For Al3BN4 (P3m1), the task is to tune the pressure until the band gap is 4.405 eV, within 0.020 eV. Each setting is calculated with PBE in VASP. We can run the calculation at 0, 2, 4 and 6 GPa, but not at settings between these values.

The first run, at 0 GPa, gives 4.196 eV. The first run already used the setting at the end of the range, and its value came out too low. Only settings on one side remain, so the next run used 2 GPa, which gave 4.281 eV.

From a linear estimate through the last two points, the target lies near 4.9 GPa. We ran the closest available setting, 4 GPa, and obtained 4.362 eV. A straight line through the last two runs reaches the target at about 5.1 GPa. The nearest setting available is 6 GPa, and it gives 4.441 eV. No available setting meets the tolerance. The neighbours 4 GPa and 6 GPa bracket the target of 4.405 eV, yet both miss it. Of the two, 6 GPa comes closest with 4.441 eV, and interpolating linearly between them puts the target near 5.1 GPa.